Using mBEEF in VASP, we look for the pressure that brings the density of LaVO4 (I4_1/amd) to 4.784 g/cm³, allowing a tolerance of 0.009 g/cm³. Calculations are available only at the following settings: 0, 1.5, 3 and 4.5 GPa.

At 0 GPa, the initial run returns 4.614 g/cm³. The current value is too low, and the physics offers a clear guide here: pressure raises the density. Following this, the search turns to 3 GPa, where the value is 4.734 g/cm³. A straight line through the last two runs reaches the target at about 4.2 GPa. The nearest available setting is 4.5 GPa, which gives 4.790 g/cm³. That result is close enough to the target, so no further runs are needed. In total the search took three runs.